Searching among crystals that contain iron for a chosen Young's modulus

Among 10 crystals that contain iron, we look for one whose Young's modulus is 148.9 GPa, to within 8.0 GPa. Each candidate is calculated separately with MACE-MPA-0, using MACE.

The following table gives the volume per atom for each candidate, as obtained in earlier calculations.

| candidate | volume per atom (Å³) |
|---|---|
| FeCo7 (Pmm2) | 11.0 |
| TiFeTe (half-Heusler) | 16.3 |
| FeCo3Ni3Pd (P4mm) | 11.7 |
| Mn3FeTe4 (C2/m) | 22.5 |
| MnFePd9Pt (P3m1) | 15.2 |
| MnFeCoPt (P4mm) | 13.2 |
| Y2Fe3CoB4 (C222) | 12.3 |
| FeCoNiW (Cmme) | 11.8 |
| Y6FeCu3 (P-6) | 23.8 |
| FeNi2Pt (P4mm) | 12.6 |

To choose among the candidates, we use a trend seen in earlier results for crystals that contain iron: those with a larger volume per atom mostly show a lower Young's modulus.

1. Our starting candidate is FeCoNiW. Its Young's modulus turns out to be 341.5 GPa.
2. We are above the target, and a crystal with a larger volume per atom comes next: Mn3FeTe4, at 22.5 Å³. Its result is 52.5 GPa.
3. This is too low, so we turn to a crystal with a smaller volume per atom: TiFeTe, whose volume per atom is 16.3 Å³. It gives 158.2 GPa.

At this point the search has found no crystal that fits. The wanted volume per atom should lie between 16.3 Å³ and 22.5 Å³, as the results and the guiding rule indicate, and no candidate left to try lies in that range. Across three runs, the closest value was 158.2 GPa, for TiFeTe.